We want the biaxial strain in the (001) plane at which CsSnI2Br (P4/mmm) has a band gap of 0.44 eV, to within 0.01 eV. The runs below use r2SCAN in VASP. Only the settings -1.5, -0.75, 0, +0.75 and +1.5 % can be used here, so any value in between has to be judged from these runs.

Run 1 is at +1.5 % and yields 0.56 eV. Starting from an extreme setting, the first result was too high. Settings on that side are exhausted by definition, so we move inward to +0.75 %. The result there is 0.52 eV.

A straight line through the last two runs reaches the target at about -0.75 %. The nearest available setting is -0.75 %, which gives 0.44 eV. This falls inside the tolerance, so no further runs are needed. In total the search took three runs.